### Screening crystals that contain niobium by formation energy

The question here is which of 12 crystals that contain niobium has a formation energy of -0.4502 eV/atom, within 0.1000 eV/atom. The formation energy is calculated one candidate at a time with PBEsol in VASP 6.6.1.

Each candidate's mean atomic mass is known in advance and appears in the table below.

```
candidate         mean atomic mass (u)
TaNbW4 (Cmme)                      168
ZrNb4N5 (R-3m)                      53
ZrNb2N3 (P-3m1)                     53
TaNb3O8 (P2/m)                      49
NbMnO4 (Cmmm)                       35
Na2TaNbO6 (R-3)                     42
TiNbO4 (P4/mmm)                     34
NbIr6W (P-6m2)                     179
TaNbGe4 (P2)                        94
Ta2Nb3VC6 (C2/m)                    64
Nb6InSn (Pm-3)                      99
YNbCd2O6 (Fm-3m)                    50
```

Among crystals that contain niobium, a higher mean atomic mass has mostly been found together with a higher formation energy in earlier results, so this helped decide which candidate to try next.

TaNbW4 is calculated first, with a result of -0.0598 eV/atom.

The value is too high. The next choice is therefore TaNbGe4, which has a lower mean atomic mass of 94 u, and its result is -0.3801 eV/atom.

This result is close enough to the target of -0.4502 eV/atom, so the search ends with this crystal after two runs.